At which pressure does the mean nearest-neighbour distance of GaFe2 (P6/mmm) reach 2.3529 Å, to within 0.0020 Å? Calculations with PBEsol in VASP answer the question. The available runs cover 0, 3, 6, 9 and 12 GPa and nothing in between.

We start at 3 GPa and obtain 2.3765 Å.

The value so far is too high. Since pressure usually brings the atoms closer together, the next setting to try is 6 GPa, which gives 2.3652 Å.

A straight line through the last two runs reaches the target at about 9.3 GPa. The nearest available setting is 9 GPa, which gives 2.3525 Å.

The value meets the target of 2.3529 Å within the tolerance. The search is complete after three runs.